At which share of Pb replaced by Sn does the volume per atom of PbS (rock salt) reach 25.990 Å³, within 0.100 Å³? Calculations with PBE in SIESTA are used to find out. For this, the options are 0, 25, 50, 75 and 100 %, with nothing outside that list.

First up is 50 %, giving 26.566 Å³.
That is above the target, and a single run does not show which way to move, so a second run is made at 75 %. It gives 25.997 Å³.
That is within tolerance of the target, so the search stops here after two runs.